Goal: which of 9 crystals of space group R32 has a minimum direct gap of 2.31 eV, within 0.10 eV? Minimum direct gap calculated one candidate at a time, with PBE in VASP. Below is the mean nearest-neighbour distance for every candidate, taken from earlier calculations.

| candidate | mean nearest-neighbour distance (Å) |
|---|---|
| MgSnO3 | 2.0649 |
| Sc2PbB2S7 | 2.0458 |
| CeIn2PbO6 | 2.1816 |
| CeGa2PbO6 | 2.0739 |
| LaAl2SbO6 | 2.0137 |
| LaSc2BO6 | 1.8036 |
| ZnSiO3 | 1.8533 |
| SrSc2ZrO6 | 2.0579 |
| LaYAl2O6 | 2.0028 |

Among crystals of space group R32, earlier results link a larger mean nearest-neighbour distance to a smaller minimum direct gap in most cases. The choice follows this.

First calculation, CeGa2PbO6: 0.50 eV.

Too low a result points to a smaller mean nearest-neighbour distance, and ZnSiO3, at 1.8533 Å, is calculated next, yielding 3.36 eV.

The value is too high. With a larger mean nearest-neighbour distance of 2.0028 Å, LaYAl2O6 is next and gives 4.59 eV.

LaYAl2O6 moved away from the target, against the rule of thumb. So mean nearest-neighbour distance is not all that counts. Search continues. Over target, so larger mean nearest-neighbour distance next. Candidate MgSnO3, mean nearest-neighbour distance 2.0649 Å. Result: 2.28 eV.

So this crystal meets the target of 2.31 eV. Search finished after four runs.